The target is a band gap of 0.320 eV for InPTe2S2 (C2), within 0.004 eV, and the variable to adjust is the biaxial strain in the (001) plane. Each run was a calculation with PBE+D3(BJ) in VASP. For this part of the report, the only settings that could be modelled were -3, -2, -1 and 0 %.

The first run, at 0 %, gives 0.218 eV. The first run used the setting at one end of the available range, and the value it gave was too low. This meant that only the settings on one side of it were left to try, so the next run used -2 %, which gave 0.307 eV. This is closer but still short of the target, so I moved further in the same direction to -3 %, which gives 0.318 eV. Since this is within the tolerance, the search stopped at this point, having taken three runs.